## Finding a crystal with a given maximum zone-centre phonon frequency without LO shift among crystals that contain strontium

The task is to find, among 11 crystals that contain strontium, a crystal whose maximum zone-centre phonon frequency without LO shift is 694.0 cm⁻¹. A deviation of 20.0 cm⁻¹ is allowed. The calculations use MACE-MPA-0 in MACE, one crystal after another. For every candidate we already know the mean atomic mass. The table gives it.

```
candidate                  mean atomic mass (u)
Ba2SrTi3O9 (P-3m1)                         43.3
Sr2CaSe3 (P-3m1)                           75.4
SrZr2SnO6 (Pmm2)                           48.5
Sr2CrMoO8 (I-4m2)                          37.6
SrAl2PbO6 (P4/mmm)                         44.5
SrHf2PbO6 (Fm-3m)                          74.8
BaSrZr2O6 (Pm)                             50.3
Sr2ScNbO6 (Amm2)                           40.9
SrHfO3 (cubic perovskite)                  62.8
SrLi3AuSb2 (R3m)                           78.4
Ba3SrSn2O8 (Amm2)                          61.8
```

To choose, we look at earlier results for crystals that contain strontium. There, a lower maximum zone-centre phonon frequency without LO shift mostly goes with a higher mean atomic mass.

1. The search begins with Ba3SrSn2O8, which gives 672.6 cm⁻¹.
2. The value is below the target. The next candidate should have a lower mean atomic mass. We take SrZr2SnO6, whose mean atomic mass is 48.5 u. The result is 700.6 cm⁻¹.

This crystal meets the target of 694.0 cm⁻¹. We stop after two runs.